The question is at which pressure the mean nearest-neighbour distance of SrGeO3 (cubic perovskite) reaches 2.0478 Å, within 0.0020 Å. I answer it with optB86b-vdW calculations in VASP. The available runs cover 0, 5, 10 and 15 GPa, with nothing in between.

My first run is at 0 GPa. It gives 2.0828 Å.

At this point the result is too high, and pressure usually brings the atoms closer together. That points to 10 GPa, and the run there gives 2.0479 Å.

It falls within the tolerance, which ends the search after two runs.